### Finding the pressure that gives SnBiSbS4 (I-4m2) a chosen lattice parameter c

The target is a lattice parameter c of 11.108 Å for SnBiSbS4 (I-4m2), within 0.010 Å, and the variable to adjust is the pressure. Each run was a calculation with PBE in Quantum ESPRESSO 7.5. It should be said that runs could only be carried out at 0, 1, 2 and 3 GPa, and no intermediate settings were considered.

The first run, at 1 GPa, gives 11.189 Å.

It is known that pressure usually shortens the lattice parameters. As the result up to this point was too high, this pointed towards 2 GPa, which gave 11.111 Å. Since this is within the tolerance, the search stopped at this point, having taken two runs.